### Crystals of three elements screened by transverse speed of sound

Calculations with PET-OMat-S in UPET 0.3.1 are used to find which of 10 crystals of three elements has a transverse speed of sound of 4.32 km/s. Candidates are taken one by one, and a deviation of up to 0.10 km/s is accepted. The candidates and their known mean atomic masses are as follows.

```
candidate	mean atomic mass (u)
GaIn4As5 (Imm2)	90.36
Si12SnC3 (P3m1)	30.74
Zr4CrN5 (Immm)	48.69
Mg3CdGe2 (Pn-3m)	55.10
Ti5C2N3 (C2/m)	30.54
LiGaTe2 (I-42d)	82.97
Mg4MoN4 (P-43m)	27.69
Si3GeC2 (C222_1)	30.15
Al6PN5 (P3m1)	21.91
Al2AsP (Pmn2_1)	39.96
```

Previous results for crystals of three elements suggest a link: a higher mean atomic mass mostly comes with a lower transverse speed of sound. The choice of candidates follows this.

The first candidate is LiGaTe2. Its transverse speed of sound comes out as 1.79 km/s.

Too low. The search moves to a lower mean atomic mass and takes Zr4CrN5 (48.69 u). Its result is 4.24 km/s.

This crystal meets the target, which ends the search after two runs.